I ask which of 10 crystals that contain lead has a Young's modulus of 98 GPa, within 6 GPa, and calculate the Young's modulus one candidate at a time with SevenNet-0 in SevenNet. From earlier calculations, I have the following values of mean nearest-neighbour distance for the candidates.

| candidate | mean nearest-neighbour distance (Å) |
|---|---|
| Sn2PbTe2Se (P3m1) | 3.131 |
| TiNbPb2O6 (P4/mmm) | 2.162 |
| LiSc4Pb (P-6m2) | 2.990 |
| BaSn2PbO6 (Pmm2) | 2.208 |
| Sr2ZrPbO6 (P4mm) | 2.209 |
| Ba2TiPbO6 (P4mm) | 2.165 |
| Fe3Co3Pb2C2 (Pmmm) | 2.116 |
| TaNbPb2O6 (P4/mmm) | 2.194 |
| CdPbSe2 (R-3m) | 2.967 |
| YGaPb (P-62m) | 2.979 |

Earlier results for crystals that contain lead show that those with a larger mean nearest-neighbour distance mostly have a lower Young's modulus. I use this trend to guide the choice of the next candidate.

I start with Fe3Co3Pb2C2, whose Young's modulus comes out as 128 GPa. With the result above the target, I move to BaSn2PbO6, whose mean nearest-neighbour distance of 2.208 Å is larger. The calculation gives 182 GPa. Against expectation, BaSn2PbO6 moves the result away from the target. The mean nearest-neighbour distance clearly does not tell the whole story. Since the value is too high, the next candidate should have a larger mean nearest-neighbour distance. I take CdPbSe2 (2.967 Å), which yields 54 GPa. Since the value is too low, the next candidate should have a smaller mean nearest-neighbour distance. I take Sr2ZrPbO6 (2.209 Å), which yields 96 GPa. This crystal matches the target of 98 GPa within the tolerance, so it is the one I was looking for. The search took four runs.